The 14 crystals that contain strontium considered here are calculated one at a time with PBE in SIESTA, until one gives a mean nearest-neighbour distance of 3.1380 Å within 0.0300 Å. Each candidate's mean atomic mass, known beforehand, is given in the table below.

| candidate | structure | mean atomic mass (u) |
|---|---|---|
| Sr2RuSnO6 | P4/mbm | 49.10 |
| SrHf2PbO6 | P4/mmm | 74.78 |
| SrSe | rock salt | 83.30 |
| SrCaMg2O8 | P-1 | 25.36 |
| SrNbO3 | Imma | 45.70 |
| Sr2ZrSnO6 | Pmm2 | 48.12 |
| BaSrIN | R3m | 91.46 |
| Sr2CuWO6 | Fm-3m | 51.86 |
| SrCaTi2O6 | P4/mmm | 31.94 |
| Sr2TaSnO6 | P4/mmm | 57.09 |
| Sr2HfSnO6 | P4/mmm | 56.84 |
| BaSr2Ru3O9 | Cmmm | 50.65 |
| Sr2HfTiO6 | P4/mbm | 49.76 |
| SrLi2TaNbS7 | Cmmm | 49.98 |

In earlier results for crystals that contain strontium, those with a higher mean atomic mass have mostly shown a larger mean nearest-neighbour distance. The search makes use of this.

1. The first candidate is SrCaTi2O6, with a mean nearest-neighbour distance of 2.1117 Å.
2. The result falls short of the target. The next candidate is therefore SrSe, whose mean atomic mass is higher at 83.30 u, and it yields 3.1571 Å.

The result falls within the tolerance of the target, so this is the crystal being sought.